### Finding the share of Al replaced by In that sets the Young's modulus of Al2O3 (R-3c)

Worked exercise: using MACE-MPA-0 in MACE, determine the share of Al replaced by In for which the Young's modulus of Al2O3 (R-3c) equals 238 GPa to within 10 GPa. The calculations can be carried out only at the following settings: 0, 25, 50, 75 and 100 %.

The opening run is made at 75 %, and it returns 197 GPa. The result falls short of the target, and one run gives no sense of direction, so the next trial is at 25 %. It returns 277 GPa. Drawing a straight line through the two most recent results, we expect the target near 49 %. We therefore run at 50 %, the closest setting to hand, and obtain 232 GPa. The value is now close enough to 238 GPa, and no further runs are needed.